At which biaxial strain in the (100) plane does the minimum direct gap of Zn2Al3GaO8 (Cm) reach 2.450 eV, within 0.004 eV? We answer this with calculations using LDA in SIESTA 5.4.2. The structures used here were relaxed beforehand with PBEsol, another method. Runs are available at 0, +0.8, +1.6 and +2.4 % and at no other settings.

To begin, we try +1.6 %. The result is 2.425 eV. Since the value is too low and one run gives no direction, we probe at +2.4 %. This gives 2.401 eV. A linear estimate from the last two runs points to about +0.77 %. The nearest setting available is +0.8 %, and there the result is 2.452 eV. With 2.452 eV at +0.8 %, the target is met, and the search is done after three runs.